Dependence of the elastic constant C12 of InN (wurtzite) on biaxial strain in the (0001) plane

This entry determines the biaxial strain in the (0001) plane at which the elastic constant C12 of InN (wurtzite) reaches 76 GPa, within 2 GPa, using PBEsol calculations in Quantum ESPRESSO. Runs exist for 0, +1.2, +2.4 and +3.6 % only.

At +2.4 %, the starting point, the result is 87 GPa. This is too high. A single run does not show which way to go, so a second run is made at 0 %. It gives 108 GPa. Drawing a straight line through the two latest results puts the target near +3.7 %. At +3.6 %, the nearest setting, the result is 76 GPa. That result meets the target of 76 GPa within the tolerance, so no further runs are needed.